For Cr2O3 (R-3c), the biaxial strain in the (0001) plane giving a minimum direct gap of 1.25 eV within 0.02 eV is searched for, using PBEsol as implemented in VASP 6.6.1. The settings considered here are restricted to -3, -2, -1 and 0 %.

The search is begun at -1 %, where 1.35 eV is found. The value is too high. To determine which way the setting should be changed, a further run is performed at -3 %, which gives 1.13 eV. A straight line through the last two runs reaches the target at about -1.9 %. The nearest available setting, -2 %, gives 1.24 eV. With this value, the target of 1.25 eV is met within the tolerance, so the search was ended after three runs.